The question here is which biaxial strain in the (0001) plane gives WMoS4 (P-6m2) a minimum direct gap of 1.67 eV, within 0.01 eV. I calculated it with LDA (VWN) in FLEUR MaX-R8.1. Before these calculations, the structures had been relaxed with PBE+D3(BJ). I have -1, -0.5, 0, +0.5 and +1 % to choose from when setting up runs, and nothing in between.

The first run, at 0 %, gives 1.55 eV. Too low so far. With only one point the direction is unclear, so the second run is at +1 %, giving 1.44 eV. Drawing a straight line through the last two results puts the target near -1.09 %. So next is -1 %, giving 1.67 eV. This lies within the tolerance, which ends the search after three runs.

I have put every run from the steps above into the following table, in the order they were made.

```
strain (%)  minimum direct gap (eV)
0                              1.55
1                              1.44
-1                             1.67
```